This search asks which of 9 crystals with the cubic perovskite structure that contain fluorine has an elastic constant C12 of 60.0 GPa, within 0.7 GPa. We calculate the elastic constant C12 with PBE in VASP, one candidate at a time.

Earlier calculations supply these values of the volume per atom for the candidates:

```
candidate  volume per atom (Å³)
KCdF3                     17.87
KNiF3                     13.56
RbMnF3                    15.90
CsHgF3                    20.41
RbCdF3                    18.26
CsPbF3                    23.54
RbMgF3                    14.01
KCoF3                     13.85
RbHgF3                    19.80
```

In earlier results, crystals with the cubic perovskite structure that contain fluorine whose volume per atom is larger mostly show an elastic constant C12 that is lower. The choice of candidates relies on this.

The first candidate is KCdF3, with an elastic constant C12 of 30.9 GPa. To raise the value, the next candidate is KCoF3, with a smaller volume per atom of 13.85 Å³. It gives 59.8 GPa. This crystal reaches the target of 60.0 GPa within the tolerance, and the search stops.